## Finding the strain along [100] under uniaxial stress that gives RbLiSe (P4/nmm) a target density

At which strain along [100] under uniaxial stress does the density of RbLiSe (P4/nmm) come to 3.75 g/cm³, within 0.01 g/cm³? Calculations with PET-OMat-S+D3(BJ) in UPET answer the question. A run is possible at -2.4, -1.2, 0, +1.2 and +2.4 %, and at no setting in between or beyond.

A first run at 0 % returns 3.73 g/cm³.

The current value is too low, and stretching a crystal usually lowers its density. The search therefore continues with -1.2 %, where it finds 3.75 g/cm³. The result is close enough to the target, and no further run is needed.